# A search of crystals that contain phosphorus for a prescribed minimum direct gap

The question is which of 10 crystals that contain phosphorus has a minimum direct gap of 0.966 eV, within 0.050 eV. The minimum direct gap is calculated for one candidate at a time with PBEsol in Quantum ESPRESSO 7.5. Earlier calculations provide the formation energy for all candidates. These values are collected below.

| candidate | formation energy (eV/atom) |
|---|---|
| SrZn2P2 (P-3m1) | -0.704 |
| Al3Ga2As2P3 (Cm) | -0.452 |
| Al3Ga5As4P4 (R3m) | -0.408 |
| LaCdPO (R-3m) | -1.824 |
| Ga2In4As3P3 (Cm) | -0.228 |
| AlGa3Sb2P2 (Pmm2) | -0.215 |
| Al4As3P (P-4m2) | -0.468 |
| BaSnPCl (R3m) | -1.174 |
| Al2In4SbP5 (Pm) | -0.258 |
| Ga2InP3 (Cmc2_1) | -0.316 |

Earlier results for crystals that contain phosphorus show that those with a higher formation energy mostly have a smaller minimum direct gap. This guides the choice of the next candidate. Al4As3P is calculated first and gives 1.318 eV. Being above the target, the result points to a crystal with a higher formation energy. For AlGa3Sb2P2, with -0.215 eV/atom, the calculation gives 0.217 eV. A linear estimate from the last two results puts the target near a formation energy of -0.387 eV/atom. The closest remaining candidate is Al3Ga5As4P4, with -0.408 eV/atom, which yields 0.936 eV. Since this crystal matches the target of 0.966 eV, the search concludes with it.